### The volume per atom of Ge3SnSe3S (Pmm2) as a function of the pressure

A search was made for the pressure at which the volume per atom of Ge3SnSe3S (Pmm2) equals 19.6 Å³ to within 0.1 Å³, using LDA as implemented in CP2K 2026.2. Calculations are available only at 0, 2, 4 and 8 GPa, so the search is confined to these settings.

At 4 GPa, the initial run yields 20.6 Å³.

It is known that pressure lowers the volume per atom. As the result so far was too high, the search continued with 8 GPa, yielding 19.6 Å³. That result falls within the tolerance, which brought the search to an end.